## TaNbW2S8 (Pmm2): finding the biaxial strain in the (010) plane that gives the wanted density

This report tracks a search: we vary the biaxial strain in the (010) plane for TaNbW2S8 (Pmm2) until its density reaches 6.382 g/cm³ within 0.020 g/cm³, calculating with PBE+D3(BJ) in VASP. We restrict the search to 0, +1.5, +3 and +4.5 %, since the setup allows runs at these settings only.

We start at 0 % and get 6.877 g/cm³.

The current value is too high, and stretching a crystal usually lowers its density. The next run therefore uses +1.5 % and returns 6.698 g/cm³.

By a linear estimate, the target lies at about +4.1 %. The run at +4.5 %, the nearest available setting, gives 6.379 g/cm³.

The value is close enough to 6.382 g/cm³, so no further runs follow.